Search among crystals that contain gold for a target elastic constant C33

Which of 9 crystals that contain gold has an elastic constant C33 of 151.08 GPa, within 3.00 GPa? The elastic constant C33 is calculated with PET-OMat-S in UPET, one candidate at a time. Each candidate has a formation energy from earlier calculations. These are listed below.

```
candidate            formation energy (eV/atom)
CoCu2Au3Sn6 (P-3m1)                     -0.1038
Y2MgAu2Sn (P3m1)                        -0.6958
CoCuAuSn (P3m1)                          0.1463
Au7Pd2Sn3 (P3m1)                        -0.1544
Au5Bi (R32)                              0.0290
VAuTe2 (P-3m1)                          -0.1189
Na6InAuS4 (R-3)                         -0.7759
LiAu2H6 (P321)                           0.0958
AgAuSn2 (P3m1)                          -0.1035
```

Previous results on crystals that contain gold indicate that the elastic constant C33 is mostly higher when the formation energy is higher. This trend directs the search.

1. The first candidate is Y2MgAu2Sn. Its elastic constant C33 comes out as 72.27 GPa.
2. The result falls short of the target. Next comes CoCuAuSn, whose formation energy is higher at 0.1463 eV/atom. Result: 152.39 GPa.

The crystal meets the criterion, so no further candidate is needed. Total: two runs.